For Co2SiGe (Pmc2_1), the question is which strain along [100] under uniaxial stress yields a transverse strain of 0.24 % within 0.05 %. Calculations with PBE, carried out in VASP, provide the answer. Calculations are available only at the following settings: -1.6, -0.8, +0.8 and +1.6 %.

The first run, at -1.6 %, gives 0.52 %. The current value is too high, and the physics offers a clear guide here: a crystal that is stretched in one direction usually shrinks across it. Following this, the search turns to -0.8 %, where the value is 0.26 %. The value falls within the tolerance, and the search stops here, having used two runs.